The aim is to identify, among 14 crystals of space group C2/m that contain sulfur, a crystal with a formation energy of -0.52 eV/atom within 0.05 eV/atom, calculating the formation energy of one candidate after another with PBEsol in CP2K.

The table below lists the volume per atom for each candidate, taken from earlier calculations.

```
candidate      volume per atom (Å³)
Hf2WSnS8                       22.0
LaLuS3                         23.9
Sn6Te3Se2S                     29.4
HfTi3S8                        19.0
Ge6Te3Se2S                     24.0
Nb2S5                          26.6
Ti2WSnS8                       20.4
W2S3O3                         20.4
LiCrS2                         15.2
TiSn3Se4S4                     24.5
Ge6Te2Se3S                     23.3
TiSn3Te2Se2S4                  26.2
Nb2WSnS8                       20.9
Sn2Pb3S5                       25.8
```

Earlier results for crystals of space group C2/m that contain sulfur point to a tendency for the formation energy to be higher when the volume per atom is larger, and the search makes use of this.

The calculation for Hf2WSnS8, the first candidate, yields a formation energy of -1.06 eV/atom. To bring the result up, a crystal with a larger volume per atom is needed, and Sn2Pb3S5, with a volume per atom of 25.8 Å³, gives -0.53 eV/atom. The result lies within the allowed deviation from the target, and this crystal ends the search.